### On the choice of strain along [0001] under uniaxial stress for a specified volume per atom in SnGeSiC (R3m)

The target is a volume per atom of 18.141 Å³ for SnGeSiC (R3m), with a tolerance of 0.030 Å³. The strain along [0001] under uniaxial stress is varied between runs, each calculated with PBEsol in VASP 6.6.1. At settings other than -2, -1, 0, +1 and +2 %, no runs could be done.

At 0 %, the first calculation yields 18.383 Å³. It is known that stretching a crystal usually gives it more volume. With the current value too high, the search therefore moves to -1 %, where the result is 18.259 Å³.

By a linear estimate based on the last two runs, the target lies at about -2.0 %. The next run is therefore at -2 %, with the result 18.140 Å³. The deviation from the target is now within the tolerance, and the search is concluded.